Among 12 crystals of space group P3m1 that contain sulfur, we look for one with a minimum direct gap within 0.06 eV of 1.90 eV. Calculations with PBEsol in VASP 6.6.1 are run for one candidate at a time. The mean atomic mass of every candidate is already known and is listed below.

| candidate | mean atomic mass (u) |
|---|---|
| MgZn2Hg3S6 | 79.1 |
| Mg2Zn4Te3S3 | 65.8 |
| AlAgS2 | 49.7 |
| Zn2BeSe2S | 55.0 |
| Mg2Pb2SeS3 | 79.8 |
| BePbS2 | 70.1 |
| MgCd2SnS4 | 62.0 |
| CuInS2 | 60.6 |
| CaZn2Cd3S6 | 58.4 |
| Mg2Zn2Se3S | 56.0 |
| Zn3CdTeS3 | 66.5 |
| MgZn2TeS2 | 57.8 |

Among crystals of space group P3m1 that contain sulfur, a higher mean atomic mass mostly goes with a smaller minimum direct gap, according to earlier results. We use this to choose the next candidate. First, MgCd2SnS4 is calculated. The result is 1.34 eV. The value falls short of the target, which points to a crystal with a lower mean atomic mass. Zn2BeSe2S has 55.0 u, and its calculation gives 1.88 eV. This is the crystal we were looking for, so the search ends here.